### Finding the share of Ge replaced by Si that gives AlGaGeO5 (Pc) a chosen density

The task: find the share of Ge replaced by Si at which AlGaGeO5 (Pc) has a density of 3.92 g/cm³, to within 0.03 g/cm³. We compute with PBE in the unnamed code. Runs are possible at 0, 25, 50, 75 and 100 %, and at no other setting.

The search begins at 25 %, which gives 4.09 g/cm³. Since the value is too high and the direction unknown, we add a run at 50 %. It returns 3.92 g/cm³. With this run the target 3.92 g/cm³ is met within the tolerance. The search is complete after two runs.